# Finding a crystal with a chosen effective hole mass among crystals of space group P6_3/mmc

The task is to pick from 14 crystals of space group P6_3/mmc the one whose effective hole mass comes within 0.030 mₑ of 0.431 mₑ. Calculations with LDA in VASP are run for one candidate at a time.

Earlier calculations give the band gap of each candidate, as listed in the table below.

```json
[
  {"candidate": "NaTaO2", "band gap (eV)": 1.494},
  {"candidate": "AlInS3", "band gap (eV)": 1.169},
  {"candidate": "Na3Sb", "band gap (eV)": 0.507},
  {"candidate": "AlInO3", "band gap (eV)": 2.466},
  {"candidate": "ScGaO3", "band gap (eV)": 2.984},
  {"candidate": "Rb2Te", "band gap (eV)": 1.435},
  {"candidate": "MoS2", "band gap (eV)": 0.716},
  {"candidate": "LiScO2", "band gap (eV)": 3.845},
  {"candidate": "LuAuO2", "band gap (eV)": 2.375},
  {"candidate": "LiTaO2", "band gap (eV)": 1.915},
  {"candidate": "WS2", "band gap (eV)": 0.852},
  {"candidate": "LiNbO2", "band gap (eV)": 1.669},
  {"candidate": "Zr2SN2", "band gap (eV)": 0.520},
  {"candidate": "MoSe2", "band gap (eV)": 0.706}
]
```

Earlier results for crystals of space group P6_3/mmc show that those with a larger band gap mostly have a larger effective hole mass, and we use this to guide the choice among the candidates.

We start with LiScO2, for which the calculation gives 1.103 mₑ. This is too high, so we turn to a crystal with a smaller band gap: LiNbO2, whose band gap is 1.669 eV. It gives 0.610 mₑ. If the last two results are joined by a straight line, the target falls at a band gap of about 0.879 eV. The remaining candidate closest to this is WS2, with 0.852 eV, and we find 0.644 mₑ. The result for WS2 moved away from the target, against the rule of thumb, so the band gap is not all that counts. We continue the search. We are above the target and therefore move to a smaller band gap. For Zr2SN2, at 0.520 eV, we find 0.450 mₑ. With this result the search ends, since the crystal matches the target of 0.431 mₑ.